We seek the pressure at which HfNbSe4 (P2/m) has a lattice parameter b of 3.4876 Å (tolerance 0.0030 Å). The lattice parameter b is calculated with PBE+D3(BJ), using VASP. The available settings are 0, 1, 2, 3 and 4 GPa. Runs cannot be performed anywhere else.

The first run, at 0 GPa, gives 3.5541 Å.
So far the result is too high, and pressure usually shortens the lattice parameters. This points to 1 GPa, where we obtain 3.5362 Å.
A straight line through the last two runs reaches the target at about 3.7 GPa. The nearest available setting is 4 GPa, which gives 3.4889 Å.
That lies within the tolerance, and the search is complete after three runs.